**The density of crystals of 5 elements: locating a chosen value**

Which of 13 crystals of 5 elements has a density of 4.728 g/cm³, within 0.090 g/cm³? The density is calculated with vdW-DF-cx in SIESTA 5.4.2 for one candidate at a time. Listed below is the mean atomic mass of every candidate, which is known in advance.

```
candidate,structure,mean atomic mass (u)
CsCdHCO3,P-6m2,43.76
RbCdHCO3,P-6m2,36.98
AlTlCu2SeS3,P1,66.70
KCdHCO3,P-6m2,30.36
LaYScAlO6,R3,39.57
La4Al12CuAgAu2,I4mm,72.24
ScAlGaInO6,R3,35.25
RbLaMgMoO6,F-43m,44.06
GaInCdSiAs4,I-4,78.09
Zn4Si2GeSnN8,P1,38.82
SrCaSnPbO6,I-4,54.96
BaSrHfTiO6,Pmmm,54.73
Mg2Zn2SiSnO8,Imm2,32.44
```

The choice is guided by earlier results for crystals of 5 elements: in these, a higher mean atomic mass mostly comes with a higher density.

To begin with, GaInCdSiAs4 is calculated and yields 5.126 g/cm³. Next, because the value is too high, comes La4Al12CuAgAu2, whose mean atomic mass of 72.24 u is lower. Its result is 5.844 g/cm³. Contrary to the rule of thumb, La4Al12CuAgAu2 moved the result away from the target. The mean atomic mass therefore does not decide everything, and the search continues. Since the result is too high, the next candidate has a lower mean atomic mass. This is BaSrHfTiO6, at 54.73 u, and it gives 6.862 g/cm³. For BaSrHfTiO6, the result moved away from the target, against the rule of thumb, so the mean atomic mass is evidently not all that counts. The search goes on. Since the result is too high, the next candidate has a lower mean atomic mass. This is KCdHCO3, at 30.36 u, and it gives 3.805 g/cm³. On a straight line through the two latest results, the target lies near a mean atomic mass of 37.72 u. Among the remaining candidates, RbCdHCO3 (36.98 u) is closest and yields 4.329 g/cm³. Linear estimation from the last two results suggests a mean atomic mass of about 42.02 u. Nearest among those left is CsCdHCO3, with 43.76 u, which gives 4.697 g/cm³. The crystal thus meets the target within the tolerance, and the search ended.